The task here is to find the biaxial strain in the (10-10) plane that brings the band gap of Y6ScInN8 (R-3m) to 0.29 eV, with a tolerance of 0.01 eV. The answer comes from calculations with PBEsol using Quantum ESPRESSO. Calculations are available only at the following settings: -3, -2, -1 and 0 %.

Our starting point is 0 %, which gives 0.33 eV. Since the first run already sat at one end of the range of settings and its value was too high, the remaining candidates all lie on one side of it. Of these, -1 % comes next, and it gives 0.29 eV. The result lies within the tolerance, so no further runs are needed.